Runs with PET-OMAD-S in UPET search for the biaxial strain in the (10-10) plane that brings the volume per atom of ZnSiN2 (R3m) to 10.875 Å³, within 0.040 Å³. At -3, -1.5, 0, +1.5 and +3 % a run is possible, and at no other setting.

Run one: 0 %, giving 10.464 Å³.

Current value: too low. It is known that stretching a crystal usually gives it more volume. Accordingly, +1.5 % comes next and gives 10.668 Å³.

Drawing a straight line through the last two results puts the target at about +3.0 %. The run at +3 %, the nearest setting, gives 10.869 Å³.

Here the search ends, since the result is within the tolerance.